At what thickness of a film with (100) faces does the minimum direct gap of GaAlN2 (P-4m2) reach 2.17 eV, within 0.02 eV? We answer this with calculations using PBEsol in VASP. Only the following settings are available for runs: 4.7, 7.9, 11 and 14.1 Å.

A first calculation at 4.7 Å yields 1.55 eV. An initial calculation at the limit of the range gave a value below the target. Only settings in one direction are therefore left, and 11 Å follows with 2.22 eV. We now know the target lies between 4.7 Å and 11 Å. So we choose 7.9 Å and obtain 2.16 eV. Since this is within the tolerance, the search is finished after three runs.